In this part I wanted to find out at which biaxial strain in the (0001) plane the Fermi velocity of TiS2 (CdI2 type) reaches 3.9 ×10⁵ m/s, within 0.1 ×10⁵ m/s. To answer this I ran calculations with PBEsol in Quantum ESPRESSO. Before these calculations, I had relaxed the crystal structures with PBE+D3(BJ). Only -3, -1.5, 0, +1.5 and +3 % could be used as settings in my runs.

I began with a run at −3 %, which gave 4.3 ×10⁵ m/s. Since I had started at one end of the range and the result was too high, I could only move in one direction. I chose 0 % next, and it gave 3.5 ×10⁵ m/s. A straight line through the last two runs reaches the target at about −1.5 %. The nearest setting I could use was −1.5 %, and it gave 3.9 ×10⁵ m/s. Because this result is within the tolerance of the target, I did not need any further runs.